This part looks for the biaxial strain in the (001) plane that gives AlGa5N6 (Cm) a band gap of 2.30 eV, within 0.01 eV. All runs use PBEsol in Quantum ESPRESSO. We can only run the calculation at -1.6, -0.8, 0, +0.8 and +1.6 %.

At 0 %, the first run gives 2.22 eV. This is below the target, and one point is not enough to show which way to move. A second run at +1.6 % gives 2.03 eV. A linear estimate based on the last two runs gives about −0.67 %. The closest available choice is −0.8 %, which yields 2.27 eV. The direction was right, the distance too short. A run further along at −1.6 % gives 2.30 eV. That is inside the tolerance for a target of 2.30 eV, so we stop after four runs.